Using PBEsol in VASP, we look for the biaxial strain in the (001) plane at which BaLaPbPO6 (F-43m) reaches a minimum direct gap of 2.69 eV, allowing a deviation of 0.01 eV. The calculations can only be run at the following settings: 0, +1, +2 and +3 %.

The search begins at +3 %, where the value is 2.64 eV. Since the first run, made at the end of the range, gave a value that was too low, every setting that could raise it lies on the same side. We take +1 % next and find 2.75 eV. The linear estimate from the last two runs is about +2.1 %. The nearest available setting is +2 %, and there the value is 2.70 eV. This result is close enough to the target of 2.69 eV, and the search stops after three runs.

Each run mentioned above appears in the table that follows, in the sequence in which it was carried out.

```
strain (%)  minimum direct gap (eV)
3                              2.64
1                              2.75
2                              2.70
```